## Target strain normal to the plane of Zn5TeSe3S (Imm2): determination of the biaxial strain in the (001) plane

At which biaxial strain in the (001) plane does the strain normal to the plane of Zn5TeSe3S (Imm2) reach −1.78 %, within 0.20 %? Calculations with Stillinger-Weber in LAMMPS answer this. Settings other than -1.6, -0.8, +0.8 and +1.6 % are not available.

A first run at −0.8 % yields 0.94 %. The value so far is too high. Since a crystal that is stretched in a plane usually gets thinner across it, the next setting is +1.6 %, which gives −1.80 %.

This meets the target within the tolerance, and no further runs are needed. Interpolated between runs, −1.78 % corresponds to about +1.582 %.